It was to be found which of 12 crystals of two elements reaches a density of 10.7 g/cm³, within 0.3 g/cm³. For this, the candidates were calculated one at a time with AM05, using VASP 6.6.1. The following table lists the mean atomic mass of each candidate, as already known:

| candidate | structure | mean atomic mass (u) |
|---|---|---|
| W4N3 | I4/mmm | 111 |
| CoGe | CsCl type | 66 |
| TiS2 | Fd-3m | 37 |
| MgCu | CsCl type | 44 |
| Ti3Cu4 | I4/mmm | 57 |
| Cu7Pd | Fm-3m | 69 |
| SiC | Pm | 20 |
| ZnS | rock salt | 49 |
| LaCo5 | P6/mmm | 72 |
| CoPd | CsCl type | 83 |
| Li3Sb | P6_3/mmc | 36 |
| FeRu | R-3m | 78 |

The candidates were chosen with the help of earlier results for crystals of two elements, in which a higher mean atomic mass mostly goes together with a higher density.

A value of 3.3 g/cm³ was obtained for SiC, the first candidate. Too low a result was obtained, and the next candidate, CoGe, was picked for its higher mean atomic mass of 66 u. Its result is 9.2 g/cm³. From a straight line through the last two results, a mean atomic mass of about 78 u would be needed. FeRu, with 78 u, is the closest of those left and gave 10.9 g/cm³. The tolerance is met, so this is the crystal that was being looked for.